Calculations with PBEsol in GPAW 26.7.0 are used to find at which biaxial strain in the (001) plane the mean nearest-neighbour distance of GeSnTe2 (Cm) comes to 2.905 Å, within 0.001 Å. Runs could be performed at 0, +0.75, +1.5 and +2.25 % and at no other settings.

Starting at 0 %, the value obtained is 2.918 Å. With the first run placed at the extreme end of the range and its result too high, the search could only move in one direction. +1.5 % was therefore tried next, giving 2.897 Å. Drawing a straight line through the last two results puts the target near +0.93 %, so the next run is at +0.75 %, the closest setting available. It gives 2.904 Å. The result falls within the tolerance, which concluded the search.

Listed below, in order of execution, are all the runs discussed so far.

```
strain (%)  mean nearest-neighbour distance (Å)
0                                         2.918
1.5                                       2.897
0.75                                      2.904
```